## Finding the biaxial strain in the (010) plane that gives Ga3As2P (Cc) a chosen minimum direct gap

The question was at which biaxial strain in the (010) plane the minimum direct gap of Ga3As2P (Cc) reached 0.9 eV, within 0.1 eV. We answered it with r2SCAN calculations in VASP. Runs were possible only at 0, +0.75, +1.5 and +2.25 %.

The first run was at +1.5 %. It gave 1.1 eV. The value lay above the target. One run could not tell us which way to move. At +2.25 %, we got 0.9 eV. This lay within the tolerance of the target, so we stopped.